This search looks for the pressure at which the lattice parameter a of H2C7S6 (P-1) comes to 5.8550 Å, within 0.0200 Å, using r2SCAN+D3(BJ)-ATM in the unnamed code. We can run calculations only at 0, 2, 4 and 6 GPa.

A first run at 6 GPa returns 5.7790 Å. Because pressure usually shortens the lattice parameters, a result that is too low points to 4 GPa as the next setting. That run gives 5.8563 Å. That is within the tolerance, which ends the search after two runs. Interpolating between the runs puts exactly 5.8550 Å at about 4.03 GPa.